Selecting among crystals of two elements by effective electron mass

This memo describes a search among 14 crystals of two elements for a crystal whose effective electron mass is 0.403 mₑ, within 0.020 mₑ. Each candidate is calculated in turn with PBE in VASP.

The following table gives the band gap of the candidates, based on earlier calculations.

| candidate | structure | band gap (eV) |
|---|---|---|
| MgTe | zinc blende | 2.321 |
| SnS2 | Fd-3m | 1.198 |
| ZnF2 | rutile | 3.457 |
| RbI | rock salt | 3.770 |
| CsCl | CsCl type | 4.997 |
| Bi2O3 | P-3m1 | 1.138 |
| AgTe | Pnma | 0.343 |
| CaF2 | fluorite | 7.110 |
| SiC11 | Cm | 2.049 |
| In2O3 | Ia-3 | 0.914 |
| GeO2 | I4/mmm | 2.626 |
| CO2 | P6_222 | 6.041 |
| GaN | P6_3/mmc | 1.151 |
| SiO2 | Pbcn | 5.251 |

For crystals of two elements, earlier results indicate that the effective electron mass is mostly larger where the band gap is larger. The choice of candidates follows this trend.

The search begins with CsCl. Its effective electron mass is 0.360 mₑ. This is too low, so the next candidate has a larger band gap: SiO2, whose band gap is 5.251 eV. It gives 0.394 mₑ. That value is close enough to 0.403 mₑ, so this crystal is the one sought, found after two runs.